The question here is at which thickness of a film with (001) faces the electron affinity of CsI (rock salt) reaches 1.339 eV, within 0.005 eV. We'll answer it with PBE calculations in PySCF. All structures had already been relaxed with PBEsol before these calculations. Keep in mind that the choices are 3.8, 7.6, 11.5 and 15.3 Å. We can't do a run at any other setting.

At 7.6 Å, the result is 1.412 eV. That's too high, and from one run we can't tell which way to go, so we try 15.3 Å. It gives 1.447 eV.

The last step went the wrong way, so we try 3.8 Å, on the other side. It gives 1.339 eV. That's within the tolerance of the target, so we can stop here.